**Search over pressure for the wanted band gap of NaLaTi2O6 (P4/mmm)**

For NaLaTi2O6 (P4/mmm), we are looking for the pressure that gives a band gap of 2.486 eV within 0.007 eV. Each run is an r2SCAN calculation in VASP 6.6.1. Runs are only possible at 0, 2.5, 5, 7.5 and 10 GPa.

At 0 GPa, the starting point, the result is 2.413 eV. A value that is too low from the very end of the range narrows things down to one side. Our next run therefore used 2.5 GPa, and it returned 2.449 eV. Following a straight line through the last two runs, the target should be near 5.1 GPa. At 5 GPa, the nearest setting available, we get 2.482 eV. This meets the target: 5 GPa gives 2.482 eV, after three runs.